# How the strain along [100] under uniaxial stress controls the Fermi velocity of TiCu (P4/mmm)

The question here is at which strain along [100] under uniaxial stress the Fermi velocity of TiCu (P4/mmm) reaches 3.940 ×10⁵ m/s, within 0.010 ×10⁵ m/s, and we answer it with PBEsol calculations in the unnamed plane-wave code. Now, runs can be done at 0, +1.2, +2.4 and +3.6 %, but not at any other setting.

Our opening run at +3.6 % yields 4.027 ×10⁵ m/s. The first run lay at the limit of the available settings, and its value is too high. Of the settings left, +1.2 % is taken next. The result is 3.881 ×10⁵ m/s.

The linear estimate from the last two runs is about +2.2 %. We take +2.4 %, as close as we can get, which gives 3.940 ×10⁵ m/s. This lands close enough to 3.940 ×10⁵ m/s, so we are done after three runs.